Which of the crystals of two elements has the required minimum direct gap

We look among 12 crystals of two elements for one with a minimum direct gap of 2.111 eV, to within 0.100 eV. Each candidate is calculated separately with rVV10 in the unnamed plane-wave code.

The table below lists the formation energy of each candidate, taken from earlier calculations.

```
candidate         formation energy (eV/atom)
MoTe2 (R3m)                           −0.177
Se2C (Pbcn)                            0.674
CdI2 (R-3m)                           −0.913
SnTe (Pnma)                           −0.280
HgO (Pnma)                            −0.411
MgO (Pm-3n)                           −2.757
Y2O3 (P-3m1)                          −3.744
MoO3 (P2_1/m)                         −2.086
Ga2Se3 (Pnma)                         −0.447
BP (zinc blende)                      −0.426
AlN (WC type)                         −0.638
Te2C (Pnma)                            1.081
```

In earlier results for crystals of two elements, candidates with a higher formation energy mostly showed a smaller minimum direct gap. That trend guides the selection here.

Run 1: Se2C, giving 1.829 eV.

To bring the value up toward the target, we try a lower formation energy. MoTe2, at −0.177 eV/atom, gives 1.000 eV.

The result for MoTe2 moved away from the target, against the rule of thumb, so formation energy is not all that counts. The search continues. Since the value is too low, the next choice is CdI2, whose formation energy of −0.913 eV/atom is lower. It yields 2.055 eV.

This is close enough to the target, and the search among the candidates ends here after three runs.